Search over pressure for the wanted lattice parameter a of TaVS5 (Pm)

We want the pressure at which the lattice parameter a of TaVS5 (Pm) comes to 4.572 Å, give or take 0.009 Å, and we are finding it with PBEsol in GPAW 26.7.0. We can carry out the calculations at 0, 3, 6 and 9 GPa, and at no other settings.

Starting from 0 GPa, we get 4.595 Å. Our current value is too high, and pressure usually shortens the lattice parameters. That tells us which side to search, so the next setting was 3 GPa, giving 4.551 Å. Between the neighbouring settings 0 GPa and 3 GPa lies the target of 4.572 Å, and neither result lands within the tolerance. The nearest is 3 GPa at 4.551 Å. For reference, a straight line through both results hits 4.572 Å at about 1.6 GPa.